## CaS (rock salt): matching a target density by adjusting the pressure

Using VASP 6.6.1 with PBEsol, we search for the pressure at which CaS (rock salt) has a density of 2.828 g/cm³, to within 0.008 g/cm³. Runs can be done at 0, 1, 2 and 4 GPa, but not at any setting in between or beyond.

Our starting point is 0 GPa, which gives 2.672 g/cm³. The value we have is too low, and we know that pressure raises the density. That points us to 2 GPa. This run gives 2.755 g/cm³. A linear estimate from the last two runs points to about 3.8 GPa. We use 4 GPa, the nearest setting we can run, and obtain 2.831 g/cm³. This lies within the tolerance, and we stop here after three runs.